The aim is to find the strain along [001] under uniaxial stress at which CaAgO2 (Cmme) attains a density of 5.37 g/cm³, to within 0.01 g/cm³. Calculations with MACE-MPA-0 in MACE provide the answer. We restrict the runs to -2.4, -1.2, 0, +1.2 and +2.4 %, and no intermediate settings are computed.

At -2.4 %, the first calculation yields 5.48 g/cm³. The search now has a value that is too high. Because stretching a crystal usually lowers its density, it turns to 0 %, and this run produces 5.41 g/cm³.

The two most recent runs define a straight line that meets the target at about +1.4 %. The run at +1.2 %, the nearest available setting, gives 5.37 g/cm³. The value now falls within the tolerance, which ends the search after three runs.